Searching crystals of space group R3m for a wanted band gap

Which of 8 crystals of space group R3m has a band gap of 1.22 eV, within 0.06 eV? We calculate the band gap with PBE+U in VASP, one candidate at a time. The structures used here come from an earlier relaxation with PBE.

Known in advance: the mean atomic mass of each candidate. Here it is:

```
candidate	mean atomic mass (u)
Be2Cd3S5	51.6
Zr2FeRuSe2	82.9
Mg2Cd3S5	54.6
CuAgBr2	82.8
Li2Zn2AsP	41.8
Zn2Cd3S5	62.8
Zr2Fe2AsI	82.7
Y2Ni2BiSb	104.3
```

For crystals of space group R3m, a higher mean atomic mass mostly means a smaller band gap. We use this to choose the next candidate.

The first candidate is Zr2FeRuSe2. Its band gap comes out at 0.00 eV.

Too low. We move to a lower mean atomic mass and pick Li2Zn2AsP, whose mean atomic mass is 41.8 u. This gives 1.22 eV.

So this is the crystal we were looking for.